**Selection among crystals that contain oxygen by shear modulus**

Among 13 crystals that contain oxygen we look for a crystal whose shear modulus is 100.6 GPa to within 3.0 GPa. Each candidate is calculated separately with LAK, using VASP. Values of volume per atom, known from earlier calculations, are as follows for each candidate.

```
candidate         structure  volume per atom (Å³)
HfO2               fluorite                10.873
SrTiO3     cubic perovskite                12.258
SnPbO3     cubic perovskite                13.766
SrZrO3     cubic perovskite                14.559
MgO               rock salt                 9.282
KNbO3                   R3m                13.384
HfPbO3     cubic perovskite                14.258
KTaO3      cubic perovskite                12.924
SrPbO3     cubic perovskite                15.645
TiGeO3     cubic perovskite                11.870
TiO2               fluorite                 9.441
ZrSnO3     cubic perovskite                14.708
BaSn2PbO6             Fm-3m                14.116
```

For crystals that contain oxygen, earlier results suggest that a larger volume per atom usually comes with a lower shear modulus, so the choice follows that trend.

The first candidate is KTaO3. Its shear modulus comes out as 132.5 GPa.

The value is too high. Moving to a larger volume per atom, we calculate SrPbO3, whose volume per atom is 15.645 Å³, and obtain 67.1 GPa.

A linear estimate places the target near a volume per atom of 14.251 Å³. The next candidate is HfPbO3 (14.258 Å³), the closest of those remaining, with a result of 95.2 GPa.

From a linear estimate, the target corresponds to a volume per atom of roughly 13.991 Å³. We therefore calculate BaSn2PbO6, whose volume per atom of 14.116 Å³ is nearest to this, and obtain 100.7 GPa.

The search ends here after four runs: this crystal meets the target.